**Screening films with (11-20) faces by electron affinity**

Which of 10 films with (11-20) faces has an electron affinity of 3.8 eV, to within 0.1 eV? We calculate the electron affinity one candidate at a time with r2SCAN in VASP 6.6.1. Structure relaxation had been done separately, with PBE. For each candidate the band gap is already known from earlier calculations:

| candidate | crystal structure | film | band gap (eV) |
|---|---|---|---|
| Sr2H3I(11-20) | P-3m1 | 8.5 Å | 3.063 |
| Ga5As4P(11-20) | R3m | 6.0 Å | 0.603 |
| MgZnO2(11-20) | P3m1 | 9.9 Å | 2.522 |
| PbSbAsO6(11-20) | P312 | 10.4 Å | 2.897 |
| NaLaSeO(11-20) | R3m | 12.0 Å | 2.223 |
| GeTe(11-20) | R3m | 16.9 Å | 0.799 |
| SnPb4Se5(11-20) | R-3m | 8.7 Å | 1.167 |
| B2PN(11-20) | P3m1 | 8.7 Å | 1.115 |
| CsRbF2(11-20) | R-3m | 8.4 Å | 5.119 |
| Al2In2SbP3(11-20) | – | 8 Å, Sb at the surface | 1.606 |

For films with (11-20) faces, earlier results suggest that as the band gap rises, the electron affinity tends to fall. That helps in choosing which candidate to try. First we calculate GeTe(11-20) and obtain 4.1 eV. This is too high, so we go to a crystal with a larger band gap: B2PN(11-20), whose band gap is 1.115 eV. It gives 3.7 eV. This is the crystal we were after, which ends the search after two runs.